### Reaching a wanted maximum zone-centre phonon frequency without LO shift in SrTiO3 (cubic perovskite): a scan of the biaxial strain in the (111) plane

The aim is to find the biaxial strain in the (111) plane at which the maximum zone-centre phonon frequency without LO shift of SrTiO3 (cubic perovskite) reaches 747 cm⁻¹, within 4 cm⁻¹. Calculations with rigid-ion Morse in LAMMPS are used to answer this. The choice is limited to -3, -2, -1 and 0 %, because runs were possible only at these settings.

A first run at 0 % results in 689 cm⁻¹. With the first run at the limit of the range and its value too low, only the settings on the far side were left to try. -2 % came next and gave 747 cm⁻¹. The difference from the target is within the tolerance, and the search was complete after two runs.